We want the mean nearest-neighbour distance of LaScO3 (P3m1) to equal 2.1791 Å, within 0.0005 Å. The setting we vary is the pressure. Each run is an SCAN calculation in GPAW 26.7.0. Only the following settings can be chosen for a run: 0, 1.5, 3 and 4.5 GPa.

At 1.5 GPa, the first calculation yields 2.1833 Å. The current value is too high. Here the physics helps, since pressure usually brings the atoms closer together. The next setting is therefore 4.5 GPa. It gives 2.1788 Å. We have hit the target within the tolerance. The search is over. If we interpolate between the runs, we can go one step further. Exactly 2.1791 Å would be reached near 4.30 GPa.